## Screening crystals that contain chromium for a wanted volume per atom

We have 12 crystals that contain chromium and want the one whose volume per atom is 26.1 Å³, within 0.5 Å³. Each candidate gets its own r2SCAN+rVV10 calculation in VASP, one after another.

For every candidate the mean atomic mass is already known, and here it is:

```
candidate           mean atomic mass (u)
ZrCrCN (R3m)                          42
VCrO3 (R3c)                           30
CrSiSe3 (R-3)                         63
CrCoS2Br2 (P2_1/m)                    56
ZrCrN2 (P-6m2)                        43
CrAgP2Se6 (C2)                        70
Cr2AlC (P6_3/mmc)                     36
Zn2CrSe4 (P-42m)                      71
CrSe2 (Pa-3)                          70
CrF6 (R-3)                            24
ZrCrSe4 (P2/m)                        77
CrCl3 (R-3)                           40
```

We lean on earlier results for crystals that contain chromium here, which show that those with a higher mean atomic mass mostly also have a larger volume per atom.

First up is CrCl3, which gives 21.9 Å³. The value is too low. The next choice is therefore CrCoS2Br2, which has a higher mean atomic mass of 56 u, and its result is 20.9 Å³. For CrCoS2Br2 the rule of thumb fails, and the result drifts away from the target. So the mean atomic mass isn't everything, and we carry on. Since that is too low, Zn2CrSe4, with a higher mean atomic mass of 71 u, is next. Result: 25.9 Å³. That settles it: this crystal is the one we were looking for.